The aim is the share of Te replaced by S at which ZnTe (zinc blende) has a lattice parameter a of 5.624 Å (tolerance 0.040 Å). Runs were done with PBE in SIESTA. There are no runs outside 0, 25, 50, 75 and 100 %, so intermediate settings cannot be checked.

A first run at 25 % yields 5.979 Å. That is too high, and one run does not show which direction helps, so I ran 75 % as well: 5.615 Å. The target was 5.624 Å, and this result is within the tolerance, which ends the search. If exactly 5.624 Å is wanted, interpolating the runs gives roughly 73.8 %.